# Which biaxial strain in the (001) plane gives Sr2NbAlO6 (P4/mmm) the wanted density?

The question here is at which biaxial strain in the (001) plane the density of Sr2NbAlO6 (P4/mmm) reaches 5.49 g/cm³, within 0.01 g/cm³. Calculations with LDA in GPAW answer it. One thing to be aware of is that the setting cannot be varied freely. Runs are possible at -1.6, -0.8, 0, +0.8 and +1.6 % and at no other values.

A first run at -0.8 % gives 5.67 g/cm³. The current result is too high, and stretching a crystal usually lowers its density. Putting those two together, the next setting to try was +0.8 %. It gave 5.55 g/cm³. A straight line through the last two runs reaches the target at about +1.60 %. The nearest setting available is +1.6 %, which gives 5.49 g/cm³. That is close enough to 5.49 g/cm³, so no further runs were needed.